We determine the biaxial strain in the (110) plane at which the density of TiC (rock salt) reaches 5.08 g/cm³, within 0.01 g/cm³, using PET-OMAD-S calculations in UPET 0.3.1. Calculations are available only at -0.8, 0, +0.8 and +1.6 %.

At 0 %, the first calculation yields 5.03 g/cm³. It is known that stretching a crystal usually lowers its density. As the result was too low, the search moved to -0.8 % and obtained 5.08 g/cm³. The result meets the target of 5.08 g/cm³ within the tolerance, ending the search after two runs.